We search for the share of Ta replaced by V that brings the density of states near the Fermi level of TaC (rock salt) to 0.545 states/eV per atom within 0.007 states/eV per atom, using PBEsol in the unnamed plane-wave code. Runs are available at 0, 25, 50, 75 and 100 % and at no other setting.

The first run, at 0 %, gives 0.310 states/eV per atom.
Because the first run sits at an extreme setting and falls short of the target, every remaining candidate lies on one side of it. The next run uses 50 % and yields 0.493 states/eV per atom.
From the last two runs, a linear estimate puts the target at about 64 %. The run at 75 %, the nearest available setting, returns 0.527 states/eV per atom.
The value moves toward the target without reaching it, so the next run goes further, to 100 %, and yields 0.545 states/eV per atom.
The result lies within the tolerance, which ends the search after four runs.

The table that follows summarizes the runs above, ordered as we make them.

```
share replaced (%)  DOS within 0.4 eV of the Fermi level (states/eV per atom)
0                                                                       0.310
50                                                                      0.493
75                                                                      0.527
100                                                                     0.545
```